The aim is the pressure at which Ga2Pt (antifluorite) has a Fermi velocity of 10.395 ×10⁵ m/s, within 0.030 ×10⁵ m/s. Runs with PBEsol in CP2K are used to find it. The available settings are limited to 0, 2, 4 and 6 GPa.

The first run, at 4 GPa, gives 10.845 ×10⁵ m/s.

Too high, but the direction is not yet known, so the next run is at 2 GPa. It gives 10.637 ×10⁵ m/s.

A linear estimate from the last two results puts the target near -0.3 GPa. The closest setting is 0 GPa, which gives 10.379 ×10⁵ m/s.

The target of 10.395 ×10⁵ m/s is met within the tolerance, and the search is complete.